For Zr3HfO8 (P4/mmm), I searched for the pressure that gives a mean nearest-neighbour distance of 2.184 Å within 0.001 Å, using r2SCAN in VASP. The setting can only take the values 0, 1.5, 3, 4.5 and 6 GPa.

The initial calculation at 6 GPa gives 2.180 Å.

The value so far is too low. Since pressure usually brings the atoms closer together, the next setting to try is 3 GPa, which gives 2.188 Å.

Fitting a line through the last two results puts the target near 4.5 GPa. I ran the nearest setting, 4.5 GPa: 2.184 Å.

This meets the target within the tolerance. Total: three runs.